Using r2SCAN in VASP, we look for the strain along [100] under uniaxial stress at which the density of TaP (I4_1md) comes to 11.260 g/cm³, with a tolerance of 0.005 g/cm³. We can only run the calculations at -2.4, -1.6, -0.8 and 0 %.

The search starts at -0.8 %, where the result is 11.199 g/cm³. So far the result is too low. We know that stretching a crystal usually lowers its density. This points to -2.4 %, which yields 11.260 g/cm³. The search stops here, with two runs in total, because this value matches 11.260 g/cm³ closely enough.